The aim is to find, among 11 crystals that contain chlorine, a crystal whose transverse speed of sound is 2.41 km/s to within 0.05 km/s. Each candidate is calculated in turn with MACE-MPA-0 using MACE. The mean atomic mass is already known for every candidate and is listed below.

```
candidate,mean atomic mass (u)
Cs2PbCl6 (Fm-3m),76.2
LiCrAsCl (P3m1),42.3
SnPbBiSbCl2O4 (Amm2),79.2
CsPbBrCl2 (P4/mmm),98.2
ZnPbCl6 (R-3),60.7
CaCdAsCl (P-6m2),65.7
Na2Li4MnCl8 (I4/mmm),27.5
Li6NiCl8 (Fm-3m),25.6
LaY3Cl12 (P-6),51.9
CaLi6Cl8 (Fm-3m),24.4
CuCl (zinc blende),49.5
```

In earlier results for crystals that contain chlorine, those with a higher mean atomic mass have mostly had a lower transverse speed of sound, and this guides the choice here.

The first candidate is CuCl, and its transverse speed of sound comes out at 1.51 km/s. The result is too low, so a crystal whose mean atomic mass is lower comes next. That is CaLi6Cl8 (24.4 u), which gives 2.92 km/s. Following a linear estimate based on the last two results, a mean atomic mass near 33.5 u should hit the target. Among the candidates left, Na2Li4MnCl8 (27.5 u) is nearest and gives 2.44 km/s. This is the one we were after, which ends the search after three runs.